# Dependence of the mean nearest-neighbour distance of MnFePdPt (Cmmm) on biaxial strain in the (001) plane

The question addressed here is at which biaxial strain in the (001) plane the mean nearest-neighbour distance of MnFePdPt (Cmmm) comes to 2.64 Å within 0.01 Å. Calculations with PBEsol in VASP 6.6.1 provide the answer. Calculations are available only at the settings -2, -1, 0, +1 and +2 %.

At 0 %, the initial run gives 2.60 Å.

It is known that stretching a crystal usually moves its atoms apart. As the result so far is too low, the search moves to +2 %, where the value is 2.64 Å.

The result therefore matches the target of 2.64 Å within the tolerance, and no further runs are needed.